The task is to find the biaxial strain in the (001) plane that gives Ti3SiO8 (C2/m) a band gap of 1.269 eV, to within 0.010 eV. The band gap is calculated with PBEsol in GPAW. Only the settings -2, -1, 0, +1 and +2 % can be computed.

At -2 %, the calculation yields 1.423 eV. With the first run at the edge of the range and its value too high, one side of the range is closed. The next run is at -1 %. Its value is 1.362 eV. The target is still ahead. The next setting, 0 %, gives 1.341 eV. The direction was right, but the step was too short. At +1 %, further along, the value is 1.274 eV. The result falls within the tolerance around the target. The search is complete after four runs.